**Biaxial strain in the (001) plane as a handle on the mean nearest-neighbour distance of Pt2SiSn (Pmn2_1)**

Here's a search for the biaxial strain in the (001) plane at which Pt2SiSn (Pmn2_1) has a mean nearest-neighbour distance of 2.5348 Å (tolerance 0.0004 Å). All runs are r2SCAN, done in VASP 6.6.1. Only -2, -1, 0, +1 and +2 % are available as settings for the runs, so intermediate values can't be checked directly.

The first run, at 0 %, gives 2.5375 Å. That's too high, and from one run there's no telling which way to go, so the second run is at +2 %. It gives 2.5313 Å. From the last two runs, a linear estimate gives about +0.9 %. The next run is at +1 %, the closest setting available, and it gives 2.5349 Å. So the answer is +1 %, where the value comes out at 2.5349 Å (2.5348 Å wanted), after three runs.